The aim of this search is a static permittivity of 26.92 within 0.40 among 15 crystals that contain tellurium. The static permittivity of each candidate was calculated individually with r2SCAN in the unnamed code.

The band gap of each candidate is known from earlier calculations and is listed below.

| candidate | structure | band gap (eV) |
|---|---|---|
| Tl2TeS4 | I4/m | 1.2 |
| Ga3InTe2S4 | Cm | 2.3 |
| Mg2TeS | P3m1 | 2.1 |
| ZnTe | P6_3mc | 1.8 |
| Mg3ZnTe4 | P-43m | 2.4 |
| ZnAlSbTe | R3m | 1.6 |
| LiAlTe2 | I-42d | 2.8 |
| ZnBeTe2 | R3m | 2.2 |
| Mg5CdTe6 | P31m | 2.7 |
| Ga2TeSe2 | I4_1md | 2.1 |
| Ca2Mg4TeS5 | C2/m | 2.1 |
| Al3GaTe2S4 | Cm | 2.3 |
| Ga4Te2SeS3 | Cm | 2.4 |
| Ga2TeSeS | Cc | 2.3 |
| BeTeO4 | I-4 | 3.5 |

To choose among the candidates, I relied on earlier results for crystals that contain tellurium: in these, the static permittivity is mostly lower where the band gap is larger.

Starting with BeTeO4, I obtain 5.17. To raise the result, I turned to Tl2TeS4, which has a smaller band gap of 1.2 eV. Its result is 26.73. With this result, the crystal meets the target value 26.92, and no further candidates were needed.